## Tuning the volume per atom of Si2Ge3Sn (P3m1) by biaxial strain in the (0001) plane

Task: find the biaxial strain in the (0001) plane at which the volume per atom of Si2Ge3Sn (P3m1) reaches 23.812 Å³, within 0.030 Å³. Calculations with PET-OMAD-S in UPET 0.3.1. Runs are available only at -0.5, 0, +0.5 and +1 %.

The first calculation, at 0 %, gives 23.502 Å³.

Value so far is too low. Since stretching a crystal usually gives it more volume, the next setting is +0.5 %, which gives 23.652 Å³.

A line through the last two results gives about +1.03 %. Nearest setting is +1 %, result 23.824 Å³.

This is within the tolerance around the target of 23.812 Å³, so the search ends here after three runs.